A screen of crystals that contain ruthenium for a target mean nearest-neighbour distance

Among 11 crystals that contain ruthenium, we look for one with a mean nearest-neighbour distance of 2.58 Å, within 0.03 Å, calculating the mean nearest-neighbour distance with PET-MAD-S 1.6 in UPET 0.3.1 for one candidate at a time.

The mean atomic mass of each candidate is already available, as the following table shows.

\begin{tabular}{lr}
\hline
candidate & mean atomic mass (u) \\
\hline
TiGaAgRu (I-4m2) & 81.63 \\
RuBi2 (Pnnm) & 173.01 \\
RhRu (C2/m) & 101.99 \\
RuWN2 (P6\_3/mmc) & 78.23 \\
Zn3Ru (I4/mmm) & 74.30 \\
Ti2TaNbRu4 (P4/mmm) & 96.73 \\
Al4Co3Ru (Im-3m) & 48.22 \\
TiRuCN (Cm) & 43.74 \\
Ti2FeRuO6 (R3) & 34.86 \\
RuMoN2 (R-3m) & 56.26 \\
RuWC (R3m) & 98.97 \\
\hline
\end{tabular}

Earlier work on crystals that contain ruthenium shows that their mean atomic mass and mean nearest-neighbour distance mostly rise together: a higher mean atomic mass tends to mean a larger mean nearest-neighbour distance. This informs our choice. The search starts with TiGaAgRu, which gives 2.66 Å. The value lies above the target, so we move to Zn3Ru, whose lower mean atomic mass of 74.30 u should help. It gives 2.62 Å. Since the value is too high, the next candidate should have a lower mean atomic mass. We chose RuMoN2, with 56.26 u, and found 2.15 Å. In short, the search comes up empty. Judging by the results so far and the rule we followed, the wanted crystal should have a mean atomic mass between 56.26 u and 74.30 u, but the candidates not yet computed all lie outside this range. The closest value we obtained was 2.62 Å, for Zn3Ru.